Search over pressure for a given mean nearest-neighbour distance in Al3Ga4As6P (R3m)

The aim is to find the pressure at which the mean nearest-neighbour distance of Al3Ga4As6P (R3m) comes to 2.433 Å, within 0.003 Å, using SCAN calculations in VASP 6.6.1. Calculations can be carried out only at the following settings: 0, 1.5, 3 and 6 GPa.

Starting at 6 GPa, the result is 2.377 Å.

At this stage the value is too low. Given that pressure usually brings the atoms closer together, 3 GPa is the setting to try next, and it gives 2.402 Å.

From a linear estimate through the last two runs, the target lies near -0.7 GPa. The run at 0 GPa, the closest available, gives 2.432 Å.

Here the result falls within the tolerance, which concludes the search.